## Identifying a candidate with the required band gap among crystals that contain oxygen

This section searches 8 crystals that contain oxygen for one with a band gap of 3.169 eV within 0.200 eV. Each candidate's band gap is calculated in turn with LAK, using VASP. Earlier calculations give the following values of formation energy for the candidates.

```json
[
  {"candidate": "LaScAl2O6", "structure": "R32", "formation energy (eV/atom)": -3.5234},
  {"candidate": "Ba2TiSnO6", "structure": "Pmm2", "formation energy (eV/atom)": -3.0010},
  {"candidate": "Ti2GePbO6", "structure": "P4mm", "formation energy (eV/atom)": -2.5609},
  {"candidate": "BaPbO3", "structure": "I4/mcm", "formation energy (eV/atom)": -1.9935},
  {"candidate": "Ba2TaAlO6", "structure": "Fm-3m", "formation energy (eV/atom)": -3.3361},
  {"candidate": "YTaO4", "structure": "Cmmm", "formation energy (eV/atom)": -3.5205},
  {"candidate": "HfSiO4", "structure": "Cmmm", "formation energy (eV/atom)": -3.2032},
  {"candidate": "Y3MgO", "structure": "Pm-3m", "formation energy (eV/atom)": -1.3215}
]
```

For crystals that contain oxygen, previous results indicate that the band gap is mostly smaller where the formation energy is higher, and the search makes use of this.

Starting with Y3MgO gives a band gap of 0.000 eV. With the value below the target, a candidate with a lower formation energy is needed, and Ba2TiSnO6 (-3.0010 eV/atom) gives 2.788 eV. Linear estimate from the last two results: formation energy about -3.2305 eV/atom. Closest remaining candidate: HfSiO4, at -3.2032 eV/atom. Result: 2.656 eV. HfSiO4 does not follow the expected trend: its result is further from the target. The formation energy alone is therefore not a reliable guide, and the search carries on. With the value below the target, a candidate with a lower formation energy is needed, and YTaO4 (-3.5205 eV/atom) gives 3.234 eV. This is the crystal that was sought, and the search ends here.